## The band gap of crystals of space group I-4m2 that contain sulfur and the selection of a candidate

The question was which of 13 crystals of space group I-4m2 that contain sulfur had a band gap of 0.99 eV, within 0.09 eV. The band gap was calculated with PBE in CP2K, one candidate at a time. Relaxation of the crystal structures had been carried out earlier, with PBEsol. The table below lists the mean atomic mass of the candidates, which was known before the search began.

| candidate | mean atomic mass (u) |
|---|---|
| GeSb2S4 | 63.48 |
| GeSb2Te2S2 | 90.78 |
| Mg2MnS3 | 33.29 |
| Mg4CdS5 | 36.99 |
| In2GeTe2S2 | 88.80 |
| GeBi2Te2S2 | 115.70 |
| Hg3Pb2S5 | 117.65 |
| Y2GeS4 | 54.10 |
| MnCd2S3 | 62.66 |
| MnHg2S3 | 92.05 |
| ZrSO | 46.43 |
| GeAs2Te2S2 | 77.40 |
| Sc2GeTe2S2 | 68.84 |

Among crystals of space group I-4m2 that contain sulfur, a higher mean atomic mass had mostly gone with a smaller band gap in earlier results. The choice of candidates followed this trend.

The first crystal calculated was GeSb2S4. Its band gap came out at 0.00 eV. The result fell short of the target, and a candidate with a lower mean atomic mass was chosen, Mg4CdS5 at 36.99 u. This gave 2.72 eV. By a linear estimate through the last two results, the target lay at a mean atomic mass of about 53.84 u. Of those not yet calculated, Y2GeS4, at 54.10 u, came closest. It gave 1.03 eV. This result met the target of 0.99 eV within the tolerance, so the crystal sought had been identified after three runs.